The question was at which biaxial strain in the (100) plane the minimum direct gap of HgCl (I4/mmm) reaches 3.113 eV, within 0.030 eV. It was answered by calculations with r2SCAN+D3(BJ) in GPAW 26.7.0. The answer has to be looked for among -2, -1, 0, +1 and +2 %, since runs are possible at these settings only.

The search was started at 0 %, where 3.259 eV was obtained.
Too high a value was obtained, and one run does not show which way to go. A second run at +2 % gave 2.961 eV.
By a linear estimate through the last two runs, about +1.0 % would be needed. At +1 %, the nearest setting available, 3.106 eV was obtained.
The target of 3.113 eV is met within the tolerance, so no further runs were needed.